The share of Zn replaced by Mn at which the lattice parameter a of Zn2CdO3 (Cm) reaches 12.5233 Å, within 0.0010 Å, was determined by calculations with PET-OMat-S in UPET 0.3.1. Only 0, 8.33, 12.5 and 25 % are available as settings for these runs.

A first run was made at 25 % and gave 12.5373 Å. Since the first run already used an extreme setting and its value came out too high, the search could only continue in one direction. The next run was made at 12.5 %, which gave 12.5275 Å. From a straight line through the last two runs, the target is expected at about 7.1 %. The closest available setting is 8.33 %, and it gave 12.5229 Å. This agrees with the target of 12.5233 Å within the tolerance. In total, three runs were made.